### The thickness of a film with (001) faces required for a chosen work function in VNi2 (Immm)

The problem is to find the thickness of a film with (001) faces at which the work function of VNi2 (Immm) reaches 5.349 eV, within 0.004 eV. Calculations with LDA in VASP 6.6.1 are used to answer it. Runs may be carried out at 3.7, 7.4, 11.1 and 14.8 Å, and at no other settings.

We begin at 7.4 Å, which yields 5.270 eV.

The value falls short of the target, but one run does not tell us which way to proceed. We therefore try 3.7 Å, which gives 5.350 eV.

This agrees with the target within the tolerance, and the search concludes.